We wanted to find the biaxial strain in the (100) plane at which CuInS2 (I-42d) had a volume per atom of 21.22 Å³, give or take 0.03 Å³. For that we ran PET-OMat-S in UPET. Only the settings -3, -2, -1 and 0 % are admissible for the calculations.

Our first try was at 0 %, which came out at 21.73 Å³.
Since stretching a crystal usually gives it more volume, and our value was too high, we went to -1 % next. It came out at 21.57 Å³.
A straight line through the last two runs reached the target at about -3.2 %. The nearest setting available was -3 %, and it gave 21.23 Å³.
That landed within the tolerance, which ended the search.